A series of PBEsol calculations in Quantum ESPRESSO was undertaken to establish the strain along [111] under uniaxial stress at which the bulk modulus of Be2C (antifluorite) lies within 1 GPa of 202 GPa. Calculations can be carried out only at the following settings: -0.8, 0, +0.8 and +1.6 %.

The initial run was made at 0 % and produced 207 GPa. The result lies above the target. Since one run alone does not indicate the direction of change, a further calculation was performed at -0.8 %. It gave 212 GPa. A straight line through the last two runs reaches the target at about +0.80 %. The nearest available setting is +0.8 %, which gave 203 GPa. The result is within the tolerance, so no further runs are required.